Runs with r2SCAN+rVV10 in the unnamed code are used to locate the biaxial strain in the (10-10) plane at which the density of BiFeO3 (R3c) equals 8.519 g/cm³, within 0.020 g/cm³. Settings that can be run are limited to -2, -1, 0, +1 and +2 %.

First run at +2 %: 8.291 g/cm³. The value is too low. Stretching a crystal usually lowers its density, so the search moves to +1 %, which gives 8.389 g/cm³. The last two runs, joined by a straight line, put the target near -0.3 %. At 0 %, the nearest setting, the result is 8.478 g/cm³. The step was in the right direction but fell short. At -1 % the result is 8.567 g/cm³. -1 % and 0 % are adjacent settings. The target 8.519 g/cm³ lies between their results, but neither is within tolerance. Closest: 0 %, with 8.478 g/cm³. Linear interpolation between the two reaches the target at about -0.5 %.